Picking a crystal with a set band gap from crystals of two elements

The aim is to find, among 9 crystals of two elements, a crystal with a band gap of 3.763 eV within 0.100 eV. Candidates are calculated one after another with GLLB-SC in GPAW. Structural relaxation was done beforehand, with HSE06+D3. For every candidate, the mean atomic mass is known in advance and given below.

| candidate | mean atomic mass (u) |
|---|---|
| HfS3 (P2_1/m) | 69 |
| GeCl3 (R-3) | 45 |
| SO2 (Aea2) | 21 |
| HgS (P3_221) | 116 |
| CS2 (rutile) | 25 |
| GaSe (P-6m2) | 74 |
| SiS2 (P2_1/c) | 31 |
| GeI3 (R-3) | 113 |
| Se2C (rutile) | 57 |

Earlier results indicate that, for crystals of two elements, the band gap is mostly smaller where the mean atomic mass is higher. The choice of candidates follows this pattern.

The first candidate is GeCl3, and its band gap comes out as 5.538 eV. To bring the value down, the search moves to a higher mean atomic mass. With 74 u, GaSe is chosen, and it gives 1.835 eV. A linear estimate from the last two results places the target near a mean atomic mass of 59 u. The closest remaining candidate is Se2C (57 u), which yields 3.738 eV. This crystal is the one that was looked for, and the search ends here.